## Finding a target minimum direct gap among crystals of space group R3m

Among 14 crystals of space group R3m, a minimum direct gap of 3.27 eV (tolerance 0.10 eV) is sought. Each candidate is calculated in turn with PW91 using FLEUR. All calculations start from structures previously relaxed with PBEsol.

Known values of mean atomic mass for the candidates:

```
candidate    mean atomic mass (u)
LaTa3Pb3O12                  78.7
AlGaSbAs                     73.3
ZnPbSeS                      95.9
NbCu3Se3S                    69.1
MgCdTe2                      98.0
Ge4SnTe5                    104.7
TaCu3Se3S                    80.1
ZnCdSe2                      83.9
BaSnNCl                      76.4
AlBN2                        16.5
ZnSiN2                       30.4
MgZnTe2                      86.2
TiSiC2                       25.0
Cd2SnPb2Se5                 115.3
```

Among crystals of space group R3m, a higher mean atomic mass mostly goes with a smaller minimum direct gap, according to earlier results. The search uses this.

1. The search starts with AlBN2, which gives 3.82 eV.
2. Since the value is above the target, a candidate with a higher mean atomic mass follows: ZnSiN2, at 30.4 u. Result: 0.77 eV.
3. The straight line through the last two results reaches the target at a mean atomic mass of about 19.0 u, and TiSiC2 (25.0 u) is closest among those left. It gives 1.39 eV.

The search ended without a match. The wanted crystal should have a mean atomic mass between 16.5 u and 25.0 u. None of the untried candidates lies in this interval. Closest: AlBN2, with 3.82 eV.